Target: a mean nearest-neighbour distance of 2.346 Å ± 0.003 Å for Si (Ia-3), by adjusting the pressure. Calculations: PBEsol, SIESTA. Runs are restricted to 0, 1.5, 3 and 4.5 GPa, and no other settings can be requested.

At 0 GPa, the calculation gives 2.353 Å.
Pressure usually brings the atoms closer together. With the value so far too high, the search continues at 3 GPa, which yields 2.351 Å.
Still short of the target, so we continue in the same direction to 4.5 GPa and get 2.338 Å.
The search ends without a match. The target of 2.346 Å falls between the results of the neighbouring settings 3 GPa and 4.5 GPa, and both miss it by more than the tolerance. 3 GPa comes closest, at 2.351 Å. Linear interpolation puts the target near 3.6 GPa.